Selection from crystals that contain zinc for a given minimum direct gap

Search among 10 crystals that contain zinc for a minimum direct gap of 2.76 eV within 0.20 eV, calculating one candidate at a time with HSE06@PBE in GPAW. The input structures are PBEsol relaxed structures.

Known mean atomic mass of the candidates:

| candidate | structure | mean atomic mass (u) |
|---|---|---|
| ZnCl2 | I-42d | 45.43 |
| ZnS | P4_2/mnm | 48.72 |
| ZnCdSi2Se6 | R3 | 70.78 |
| MgZn3S4 | I-42m | 43.59 |
| Zn3CdS4 | Amm2 | 54.60 |
| Rb2MgZnF6 | P4/mmm | 37.46 |
| Zn2SO | Cm | 44.70 |
| ZnSiCS | P3m1 | 34.38 |
| Zn2CdSe3 | P3m1 | 80.01 |
| Zn2Cd4Te3Se3 | P3m1 | 100.01 |

Among crystals that contain zinc, a higher mean atomic mass has mostly gone with a smaller minimum direct gap in earlier results. The choice follows this.

1. First candidate: Zn2Cd4Te3Se3, minimum direct gap 0.89 eV.
2. That is too low, so the next candidate has a lower mean atomic mass: Zn2CdSe3, with 80.01 u. It gives 1.74 eV.
3. The last two results, joined by a straight line, reach the target at a mean atomic mass of approximately 56.01 u. The next candidate is therefore Zn3CdS4 (54.60 u), giving 2.93 eV.

That meets the target. The search ends with this crystal after three runs.